This search covers 11 crystals that contain magnesium. The target refractive index at 589 nm with excitons is 1.86, with a tolerance of 0.02. One candidate at a time is calculated with G0W0+BSE, using VASP 6.6.1. Before these calculations, the structures were relaxed with another method. That method was HSE06. We know the mean atomic mass of each candidate in advance. The table shows these values.

| candidate | structure | mean atomic mass (u) |
|---|---|---|
| Mg4Te3S | Cm | 64 |
| Mg2SiGeO6 | C2/m | 25 |
| MgS | NiAs type | 28 |
| MgZn3C4N8 | R-3m | 24 |
| MgS | zinc blende | 28 |
| MgZnC2N4 | P2/m | 21 |
| Mg3ZnC4N8 | R-3m | 19 |
| La2MgSiO6 | R-3 | 43 |
| MgSiO3 | Cmcm | 20 |
| MgS | rock salt | 28 |
| MgS | wurtzite | 28 |

Within crystals that contain magnesium, crystals with a higher mean atomic mass mostly show a higher refractive index at 589 nm with excitons. This comes from earlier results. It guides which candidate we try.

MgS (NiAs type) is the first candidate. It gives a refractive index at 589 nm with excitons of 2.46. The result is too high. The search moves to a lower mean atomic mass. The next candidate is Mg3ZnC4N8, at 19 u. It yields 1.87. This crystal meets the target within the tolerance. No further candidates are needed.